## A crystal of specified Debye temperature from crystals of three elements

Target: a Debye temperature of 210 K within 10 K, among 10 crystals of three elements. Each candidate is calculated in turn with PET-OMAD-S in UPET 0.3.1.

The table gives the mean atomic mass, already known, for every candidate.

| candidate | mean atomic mass (u) |
|---|---|
| In2SbP (P-4m2) | 96 |
| AlCuS2 (I-42d) | 39 |
| Ca4Se3S (Pm-3m) | 54 |
| RbScSe2 (R-3m) | 72 |
| SrZn4Cu (Cmmm) | 69 |
| Zr2Hf3N5 (R-3m) | 79 |
| ZnAl2Te4 (I-4) | 90 |
| LiIn2Pt (Heusler) | 108 |
| Na4Br3Cl (Pm-3m) | 46 |
| Ti4Be3Ru (Im-3m) | 40 |

For crystals of three elements, earlier results link a higher mean atomic mass mostly to a lower Debye temperature. The search uses this to choose candidates.

SrZn4Cu comes first and gives 297 K. To bring the value down, ZnAl2Te4 with a higher mean atomic mass (90 u) is calculated next: 214 K. This crystal meets the target 210 K within the tolerance and ends the search after two runs.